## Finding the strain along [001] under uniaxial stress that gives Hf3NbO8 (Pmm2) the wanted mean nearest-neighbour distance

I want to know at which strain along [001] under uniaxial stress the mean nearest-neighbour distance of Hf3NbO8 (Pmm2) comes to 2.0572 Å, within 0.0006 Å. To find out, I run PBE calculations in VASP. The settings at which I am able to carry out runs are -2.25, -1.5, -0.75 and 0 %.

I begin at 0 %, which gives 2.0498 Å. At the extreme setting I started from, the result was too low. With just one direction left open, -0.75 % is next, and it gives 2.0535 Å.

From the last two runs, a straight line suggests about -1.50 %. I take -1.5 %, the nearest available setting, which gives 2.0573 Å. This is within the tolerance, so the search ends here.